The target is a mean nearest-neighbour distance of 2.5095 Å, within 0.0300 Å, among 13 crystals that contain cadmium. We evaluate the candidates singly with CHGNet 0.3.0 in the chgnet package.

The known mean atomic mass of all candidates appears in the table below.

```
candidate           mean atomic mass (u)
Zn2CdTe3 (P3m1)                    104.3
ZnCdSe2 (P3m1)                      83.9
Zn3CdTe4 (P3m1)                    102.4
Zn3CdO4 (Pm)                        46.6
ZnCd5S6 (P3m1)                      68.3
MgZnCd2O4 (R3m)                     47.3
Mg2Zn2CdTe5 (Imm2)                  93.0
Zn2CdS3 (I-4m2)                     56.6
CdHgTeSe (R3m)                     129.9
Cd8SeS7 (P2/m)                      75.2
CdPt (R-3m)                        153.7
Zn2CdO3 (Cm)                        48.5
ZnCdSiO4 (Pmc2_1)                   38.6
```

The choice follows a trend in earlier results for crystals that contain cadmium: a higher mean atomic mass usually comes with a larger mean nearest-neighbour distance.

We begin with Cd8SeS7, which gives 2.6639 Å. Too high. The next candidate, Zn2CdS3, has a lower mean atomic mass (56.6 u) and yields 2.4035 Å. A linear estimate from the last two results suggests a mean atomic mass of about 64.2 u. Among those left, ZnCd5S6 is nearest, at 68.3 u. Its result is 2.5136 Å. That matches the target of 2.5095 Å, and the search stops after three runs.